Goal: a density of 4.50 g/cm³ (within 0.03 g/cm³) for SnS2 (CdI2 type), reached by changing the pressure. Calculations were done with PBE+D3(BJ) in Quantum ESPRESSO. The possible settings were 0, 1.5, 3, 4.5 and 6 GPa, and runs were restricted to these.

A first run was made at 6 GPa and gave 5.09 g/cm³. Because pressure raises the density and the last result was too high, the next setting followed directly: 3 GPa. Its run gave 4.86 g/cm³.

From a linear estimate through the last two runs, the target lay at about -1.7 GPa. We ran the nearest available setting, 0 GPa, and got 4.51 g/cm³. That result met the target of 4.50 g/cm³, and no further runs were made.